Calculations with VASP 6.6.1, using PBEsol, are employed to determine the thickness of a film with (110) faces at which the electron affinity of LiH (rock salt) equals 1.532 eV to within 0.020 eV. Calculations are, however, available only at 5.6, 9.9, 14.1 and 18.3 Å, so the answer must be drawn from these settings alone.

At 14.1 Å, the calculation yields 1.480 eV. To learn how the value responds, a second calculation is carried out at 9.9 Å, the first having come out too low. It yields 1.448 eV.

Since the previous step led away from the target, the setting is taken to 18.3 Å on the other side, where the result is 1.544 eV. This agrees with the target of 1.532 eV to within the tolerance, and the search ends after three runs.